Which of 8 crystals of space group P3m1 has a lattice parameter a of 3.97 Å, within 0.02 Å? The lattice parameter a is calculated for one candidate at a time with Stillinger-Weber in LAMMPS 22 Jul 2025. The mean atomic mass of each candidate is already known and listed below.

```
candidate,mean atomic mass (u)
ZnCd3Se4,89.8
ZnCd3Te4,114.1
Cd4Se3S,89.8
Zn2CdHg3Te6,134.2
Zn5Cd3S8,57.5
ZnCd3S4,66.4
Cd5HgSeS5,83.5
CdHg5Te3S3,132.9
```

Within crystals of space group P3m1, earlier results link a higher mean atomic mass to a larger lattice parameter a in most cases. This points the search to the next candidate.

The calculation for ZnCd3Te4, the first candidate, gives 4.51 Å. Since the value exceeds the target, ZnCd3S4 follows, with a lower mean atomic mass of 66.4 u. It yields 4.06 Å. The last value is too high. A lower mean atomic mass points to Zn5Cd3S8, at 57.5 u, which gives 3.97 Å. With a value this close to the target of 3.97 Å, this crystal is the answer, found after three runs.